### A target minimum direct gap among crystals that contain osmium

To find a minimum direct gap of 1.2 eV within 0.1 eV among 12 crystals that contain osmium, the candidates are calculated one by one with HSE06@PBE in GPAW 26.7.0. Structural relaxation preceded these calculations and was performed with PBEsol. For all candidates, the mean atomic mass is already available, as listed below.

| candidate | structure | mean atomic mass (u) |
|---|---|---|
| Al2Os | I4/mmm | 81.40 |
| Os4Si3Ge | R3 | 114.73 |
| Mg2OsH6 | Fm-3m | 27.21 |
| OsSbS | P2_1/c | 114.68 |
| OsSnTe | Pmn2_1 | 145.51 |
| OsSnS | Pmn2_1 | 113.67 |
| OsAs2 | Pnnm | 113.36 |
| Ca2OsH6 | Fm-3m | 30.71 |
| OsSe2 | Pnnm | 116.06 |
| Ba2OsH6 | Fm-3m | 52.33 |
| OsP4 | P2_1/c | 62.83 |
| OsSnSe | Pmn2_1 | 129.30 |

For crystals that contain osmium, earlier results indicate that the mean atomic mass and the minimum direct gap mostly move in opposite directions: a higher mean atomic mass tends to accompany a smaller value of minimum direct gap. The choice of candidates follows this.

1. First, OsSnSe is calculated, giving a minimum direct gap of 1.5 eV.
2. Because the result is too high, OsSnTe is calculated next. Its mean atomic mass of 145.51 u is higher, and it yields 1.2 eV.

This is the crystal that was looked for, and the search ends.